The task is to find, among 12 crystals of space group Pm-3m, a crystal whose density is 6.0 g/cm³ to within 0.4 g/cm³. Each candidate is calculated in turn with SevenNet-l3i5, using SevenNet 0.13.0.

The mean atomic mass of every candidate is known in advance and is given in the following table.

| candidate | mean atomic mass (u) |
|---|---|
| CoNi3W8 | 142.1 |
| W3SnC | 136.4 |
| Ti3VN4 | 31.3 |
| ZnSn3O4 | 60.7 |
| AlCo3C | 43.2 |
| CeRh3B | 91.9 |
| Mg4SO3 | 22.2 |
| TiV3N4 | 32.1 |
| CoRu2Sn | 94.9 |
| MgZn3Se4 | 67.0 |
| Co4N | 49.9 |
| Ca3SbN | 51.2 |

We can guide the search with a trend seen in earlier results for crystals of space group Pm-3m: where the mean atomic mass is higher, the density is mostly higher as well. The calculation for CoRu2Sn, our first candidate, yields 10.8 g/cm³. Because the value is above the target, we look for a lower mean atomic mass and take AlCo3C (43.2 u). Its result is 6.9 g/cm³. From the last two results, a linear estimate gives a mean atomic mass of roughly 31.3 u. Among the candidates left, Ti3VN4 is nearest with 31.3 u. The result is 5.5 g/cm³. A straight line through the last two results puts the target at a mean atomic mass of about 35.5 u. Nearest remaining: TiV3N4 (32.1 u), which gives 5.9 g/cm³. This crystal is therefore the one we were looking for, and the search ends here.